### Finding the share of Co replaced by Zn at which CoCuSn2 (P-3m1) reaches a target density of states near the Fermi level

The question is at what share of Co replaced by Zn the density of states near the Fermi level of CoCuSn2 (P-3m1) equals 0.60 states/eV per atom, give or take 0.01 states/eV per atom. Each run is an r2SCAN calculation in VASP 6.6.1. The available settings are 0, 11.11, 16.67 and 25 %, and no others.

We start at 25 % and get 0.52 states/eV per atom. Too low on the first run, at the edge of the range. Only one direction is left to search. With 16.67 %, the result is 0.56 states/eV per atom. Drawing a straight line through the last two results gives roughly 8.3 %. The nearest setting we can use is 11.11 %, and it gives 0.58 states/eV per atom. The direction is right but the step was too short. Going further, to 0 %, gives 0.61 states/eV per atom. This meets the target, and we stop. If exactly 0.60 states/eV per atom is wanted, interpolation between runs points to about 3.70 %.